### Screening crystals of space group I4/mmm for a target maximum zone-centre phonon frequency without LO shift

To find which of 9 crystals of space group I4/mmm came to a maximum zone-centre phonon frequency without LO shift of 602.3 cm⁻¹, within 20.0 cm⁻¹, candidates were calculated singly in the unnamed plane-wave code with PBEsol. Below, each candidate is listed with its volume per atom, taken from earlier calculations.

```
candidate    volume per atom (Å³)
HfCu2Si2                    13.86
Ag3Pt                       16.13
EuAl4                       20.43
W2Mo3                       15.46
Ta3NbC4                     10.96
ZrCr2N3                      9.90
Sr2TiO4                     13.37
Ba2Ca3As2O2                 24.04
HfTi2CN2                    10.35
```

The choice of candidates followed earlier results for crystals of space group I4/mmm, in which a larger volume per atom mostly came with a lower maximum zone-centre phonon frequency without LO shift.

The search began with HfCu2Si2, which gave 541.4 cm⁻¹. Since the value fell short of the target, the next candidate was Ta3NbC4, with a smaller volume per atom of 10.96 Å³. Its result was 632.1 cm⁻¹. From the last two results, a straight line gave a volume per atom of about 11.91 Å³ for the target. Sr2TiO4, at 13.37 Å³, was the nearest remaining crystal and gave 557.8 cm⁻¹. The search stopped at this point. Its guiding rule, applied to the results obtained so far, pointed to a volume per atom between 10.96 Å³ and 13.37 Å³. No untried candidate had a volume per atom in that interval. The nearest value found was 632.1 cm⁻¹, for Ta3NbC4.